We search 12 crystals that contain lead for a band gap of 3.1 eV, allowing 0.2 eV. One candidate at a time is calculated with HSE06@PBE in GPAW 26.7.0. Before these calculations, all structures were relaxed with a different method, PBE. Each candidate comes with its mean atomic mass, which is already known:

```
candidate,mean atomic mass (u)
CsLiPb2Cl6 (P4/mmm),76.7
Cs4PbCl6 (R-3c),86.5
SrSn2PbO6 (Pmm2),62.8
Zr2HfPb3O9 (P4/mmm),75.1
ZrPbS3 (Pnma),78.9
Cd4PbSe5 (Imm2),105.2
BaZr2PbO6 (P4/mmm),62.3
Cs2CdPbBr5Cl (P4/mmm),102.0
PbF2 (Pnma),81.7
Cd3PbSe2S2 (Pm),95.8
SrPbS2O8 (Pmc2_1),40.6
Mg2Pb4SeS5 (P3m1),93.1
```

For crystals that contain lead, earlier results link mean atomic mass and band gap: where the mean atomic mass is higher, the band gap is mostly smaller. This trend guides the choice.

1. First comes Zr2HfPb3O9, whose band gap is 3.4 eV.
2. Above the target: the next choice is ZrPbS3, with a higher mean atomic mass of 78.9 u, giving 2.3 eV.
3. Below the target: the next choice is CsLiPb2Cl6, with a lower mean atomic mass of 76.7 u, giving 3.0 eV.

The match is within the tolerance, so the search over crystals is complete.